Finding the pressure at which AlGaSbAs (P3m1) reaches a target maximum zone-centre phonon frequency without LO shift

To answer at which pressure the maximum zone-centre phonon frequency without LO shift of AlGaSbAs (P3m1) reaches 309.7 cm⁻¹ within 0.6 cm⁻¹, runs with PBE in CP2K are carried out. Within this work, runs are possible at 0, 0.5, 1 and 1.5 GPa and at no other settings.

Starting at 0.5 GPa, the calculation gives 313.9 cm⁻¹.

One run does not reveal in which direction a lower value lies, so a second run is made at 1.5 GPa. The result is 321.5 cm⁻¹.

According to a linear estimate from the last two runs, the target lies near -0.05 GPa. The closest available setting, 0 GPa, gives 310.0 cm⁻¹.

Since this result is close enough to the target of 309.7 cm⁻¹, the search ends.